The target is a formation energy of -3.267 eV/atom, within 0.080 eV/atom, and the candidates are 8 crystals of space group C2/m. Calculations with PBEsol in VASP 6.6.1 are run for one candidate after another. Previous calculations have determined the mean nearest-neighbour distance of each candidate. These values are collected in the table below.

| candidate | mean nearest-neighbour distance (Å) |
|---|---|
| Cs3P2BrCl8 | 2.609 |
| ZrTiSi4 | 2.515 |
| Hf4Al6AgAu | 2.759 |
| TiPtSn2Se8 | 2.547 |
| La2Si2O7 | 1.776 |
| LaAlCu2O4 | 1.892 |
| Ta4Co7Ag | 2.455 |
| Nb3W4 | 2.756 |

Previous results for crystals of space group C2/m point to a common trend, in which candidates with a larger mean nearest-neighbour distance mostly have a higher formation energy. This trend is used to pick the next candidate.

The first candidate is ZrTiSi4, with a calculated formation energy of -0.693 eV/atom.

Since the value is too high, a candidate with a smaller mean nearest-neighbour distance is chosen next. This is La2Si2O7, whose mean nearest-neighbour distance is 1.776 Å, and its result is -3.269 eV/atom.

The search is complete after two runs, because this crystal matches the target within the tolerance.